Sought: the strain along [010] under uniaxial stress at which ZrHfTi2O8 (Pm) has a minimum direct gap of 3.042 eV, within 0.010 eV. Calculated with PBEsol in the unnamed code. Runs are possible only at the following settings: -0.75, 0, +0.75 and +1.5 %.

The first run, at 0 %, gives 3.113 eV. This is too high, and one run does not show which way to go. A second run at +0.75 % gives 3.038 eV. The result is within the tolerance, and the search stops.